At which strain along [001] under uniaxial stress does the transverse strain of InAg9AuSn (P4mm) come to 0.39 %, within 0.09 %? Runs with PBEsol in VASP were made to find out. No runs were possible between or beyond the listed settings, which were -2, -1, +1 and +2 %.

At +2 %, the first run gave -0.92 %.
The result up to this point was too low, and a crystal that is stretched in one direction usually shrinks across it. The search therefore went on with -1 %, which gave 0.41 %.
With this the target was reached within the tolerance. The search took two runs in total.
The runs, interpolated, placed an exact 0.39 % near -0.95 %.